# Finding the biaxial strain in the (001) plane at which Ba2TiPbO6 (Amm2) reaches a target minimum direct gap

To answer at which biaxial strain in the (001) plane the minimum direct gap of Ba2TiPbO6 (Amm2) reaches 1.01 eV within 0.04 eV, runs with TPSS in VASP 6.6.1 are carried out. Prior to the calculations reported here, each structure was relaxed with r2SCAN. Only the settings -1.5, 0, +1.5 and +3 % were available for the runs.

Starting at 0 %, the calculation gives 1.38 eV. The value is too high. Which way to move is not yet known from one run, so -1.5 % is tried next and gives 1.64 eV.

The last two runs, joined by a straight line, place the target at about +2.1 %. At +1.5 %, the nearest setting to that, the result is 1.14 eV. The direction was right but the step too small, so the run continues further at +3 %, which yields 0.93 eV. No setting reaches the target. The neighbouring settings +1.5 % and +3 % give results on either side of 1.01 eV, but neither lies within the tolerance. The closer of the two is +3 %, with 0.93 eV. A straight line between the two results reaches the target at about +2.4 %.